At which strain along [11-20] under uniaxial stress does the volume per atom of HfTiCN (R3m) reach 11.02 Å³, within 0.01 Å³? This section answers the question with PBE calculations in VASP 6.6.1. Calculations are available only at -1, -0.5, 0, +0.5 and +1 %.

Beginning at 0 %, the calculation returns 11.05 Å³. It is known that stretching a crystal usually gives it more volume. Given a result that is too high, the search continued with -1 %, which gave 10.99 Å³. From a linear estimate through the last two points, the target lies at about -0.50 %. The next run therefore uses -0.5 % and gives 11.02 Å³. With this result inside the tolerance, the search is complete.